### Matching a target maximum atomic spin moment among crystals of space group Pnma that contain silicon

The aim was to find which of 12 crystals of space group Pnma that contain silicon had a maximum atomic spin moment of 6.90 μB, within 0.10 μB. The maximum atomic spin moment was calculated with PBE+U in VASP 6.6.1, one candidate at a time.

The volume per atom of each candidate was known from earlier calculations and is listed in the table below.

```
candidate,volume per atom (Å³)
NaMnSiO4,11.53
FeAgSiO4,11.87
EuSc2PtSi3,19.01
Gd3RhSiGe,23.70
Fe2SiO4,11.42
CrCuSiO4,10.80
GdPt2Si,18.07
MnNiSiO4,11.13
BaFeSiO4,15.09
FeCuSiO4,11.35
EuNi2Si,16.47
LiFeSiO4,10.22
```

Among crystals of space group Pnma that contain silicon, a larger volume per atom had mostly gone with a larger maximum atomic spin moment in earlier results, and the candidates were chosen accordingly.

The search started with LiFeSiO4, for which the result was 4.33 μB. A result that low called for a larger volume per atom. The next candidate, GdPt2Si, with a volume per atom of 18.07 Å³, gave 6.91 μB. This crystal was the one sought, and no further candidates were examined.